To find a crystal with a formation energy of -1.794 eV/atom, within 0.100 eV/atom, among 15 crystals of space group P-3m1, the candidates are calculated successively with HSE06 in VASP.

The candidates, together with their mean nearest-neighbour distances from earlier calculations, are listed below.

| candidate | mean nearest-neighbour distance (Å) |
|---|---|
| Sn2PbSe3 | 3.022 |
| Ba2MgO3 | 2.517 |
| Sr2CaTe3 | 3.278 |
| LaLuAl2O6 | 1.938 |
| Sn2PbTe3 | 3.192 |
| SrMg2As2 | 2.778 |
| SiSn | 2.533 |
| MgZn2O3 | 2.121 |
| Ba8S7O | 3.054 |
| LaYAl2O6 | 1.941 |
| Y2CuAgO4 | 2.026 |
| YBiO3 | 2.323 |
| CaMg2S3 | 2.651 |
| Pb2SeS | 3.027 |
| Mg4ZnCdO6 | 2.131 |

Earlier results for crystals of space group P-3m1 show that those with a larger mean nearest-neighbour distance mostly have a higher formation energy, and this guides the choice of candidates.

1. For Sn2PbTe3, the first candidate, the calculation yields -0.337 eV/atom.
2. This result is too high, so a crystal with a smaller mean nearest-neighbour distance is taken next: Ba2MgO3, with a mean nearest-neighbour distance of 2.517 Å. It gives -2.376 eV/atom.
3. Drawing a straight line through the two most recent results, the target corresponds to a mean nearest-neighbour distance of approximately 2.710 Å. The closest remaining candidate is CaMg2S3, at 2.651 Å, which gives -1.782 eV/atom.

This crystal thus satisfies the criterion, and the search ends here.